The task is to find a pressure for LiSb3O8 (P2_1/c). At that pressure, the band gap should be 1.240 eV, within 0.020 eV. Calculations with PBEsol in GPAW answer this. The settings at which a calculation may be performed are restricted to 0, 3, 6 and 9 GPa.

The first result is 1.371 eV. It comes from the run at 9 GPa. The first value was too high. It came from a setting at the end of the range. Every other setting lies on the same side. We try 6 GPa and get 1.248 eV. The target is met within the tolerance. That ends the search after two runs.